Finding the biaxial strain in the (010) plane at which NbMoO5 (Amm2) reaches a target density

At which biaxial strain in the (010) plane does the density of NbMoO5 (Amm2) reach 4.838 g/cm³, within 0.010 g/cm³? This question is answered by calculations with PBEsol in VASP. Runs are available at -1, 0, +1 and +2 % and at no other settings.

We begin at 0 % and obtain 4.771 g/cm³. The value obtained so far is too low. Since stretching a crystal usually lowers its density, the next run uses -1 %, which gives 4.840 g/cm³. With this value the target of 4.838 g/cm³ is met within the tolerance, and the search is finished.